Which of 13 crystals that contain molybdenum has a minimum direct gap of 1.339 eV, within 0.040 eV? The minimum direct gap is calculated for one candidate at a time with rev-vdW-DF2 in VASP.

The table below lists the formation energy for each candidate, taken from earlier calculations.

| candidate | structure | formation energy (eV/atom) |
|---|---|---|
| Mo2SeS3 | Cm | -0.9479 |
| WMoO6 | P2_1/m | -2.1470 |
| WMoTe2S2 | P3m1 | -0.5049 |
| WMo3Te7Se | P3m1 | -0.2473 |
| Mo4TeSe4S3 | Pm | -0.7475 |
| WMoS4 | P-3m1 | -1.0041 |
| W2MoSe2S4 | Cm | -0.8593 |
| VReMo2S8 | Imm2 | -0.9919 |
| WMo2S6 | P3m1 | -1.0156 |
| W2Mo2Te6SeS | Pm | -0.2982 |
| WMo3Te6Se2 | Cm | -0.3027 |
| W3MoTe8 | Imm2 | -0.1041 |
| CrMoSe4 | P-6m2 | -0.5781 |

Among crystals that contain molybdenum, a higher formation energy has mostly gone with a smaller minimum direct gap in earlier results, and the choice is guided by this.

1. WMo2S6 is taken first. Its minimum direct gap is 1.522 eV.
2. With the result above the target, Mo4TeSe4S3 follows, having a formation energy of -0.7475 eV/atom, which is higher. Its result is 1.144 eV.
3. Drawing a straight line through the two latest results gives a formation energy of roughly -0.8858 eV/atom. W2MoSe2S4, with -0.8593 eV/atom, is nearest among those remaining and returns 1.342 eV.

The result falls within the tolerance of the target, so this is the crystal being sought.